We looked for a net spin moment per atom of 0.66 μB, within 0.05 μB, among 9 films with (110) faces that contain silicon. One candidate at a time was calculated with r2SCAN in VASP. The crystal structures had been relaxed beforehand with a different method, PBEsol.

The table below lists the density of states near the Fermi level of each candidate, taken from earlier calculations.

```
candidate       crystal structure                     film  DOS within 0.2 eV of the Fermi level (states/eV per atom)
CdCoIrSi(110)                P4mm                    4.0 Å                                                       0.53
CrFeSi4(110)                    –   8 Å, Cr at the surface                                                       0.61
CoNiSi2(110)                 Pmm2                    8.6 Å                                                       0.47
HfCoIrSi2(110)               Cmme                    9.5 Å                                                       0.45
TiVSi4(110)                  F222                    6.0 Å                                                       0.46
Mn2Fe5Si7(110)                  –  14 Å, Mn at the surface                                                       0.20
FeCo2Si(110)              Heusler                    3.9 Å                                                       0.75
Mn2RuSi(110)                F-43m                    8.1 Å                                                       0.69
Co5W4Si6(110)                   –    9 Å, W at the surface                                                       0.55
```

Among films with (110) faces that contain silicon, a higher density of states near the Fermi level mostly goes with a larger net spin moment per atom, according to earlier results. We use this to guide the search.

The first calculation, for CdCoIrSi(110), gave 0.44 μB. The last result fell short of the target. We therefore moved to a higher density of states near the Fermi level and calculated CrFeSi4(110) (0.61 states/eV per atom), obtaining 0.66 μB. It is therefore the crystal that was looked for. The search required two runs.